The question is which share of Bi replaced by P brings the mean nearest-neighbour distance of Ca4BiSbO (I4mm) to 2.57 Å, within 0.01 Å. It is answered with revPBE+D3(BJ) in CP2K 2026.2. The data set covers 0, 33.3, 66.7 and 100 % and no other settings.

The search begins at 66.7 %, with a result of 2.59 Å.

This is too high. One run does not show which way to go, so a second run is made at 33.3 %. It gives 2.63 Å.

This moved away from the target. So we go the other way, to 100 %. The result is 2.57 Å.

That is within the tolerance. In total the search took three runs.